Protocol: setting the density of ZnCd3Se4 (P-43m) through the share of Se replaced by Te

The aim of this experiment is to find the share of Se replaced by Te at which ZnCd3Se4 (P-43m) has a density of 5.540 g/cm³, with a tolerance of 0.010 g/cm³. The runs use PBEsol in SIESTA. Calculations are available only at the following settings: 0, 25, 50, 75 and 100 %.

Run 1 is made at 75 %. It gives 5.721 g/cm³. The value is too high so far. To learn how it responds, the next run is at 100 %, giving 5.757 g/cm³. This went the wrong way. A run on the opposite side, at 50 %, gives 5.671 g/cm³. The direction was right and the step too short, so 0 % is tried next and yields 5.534 g/cm³. The deviation from the target is now within the tolerance. The search therefore ends after four runs.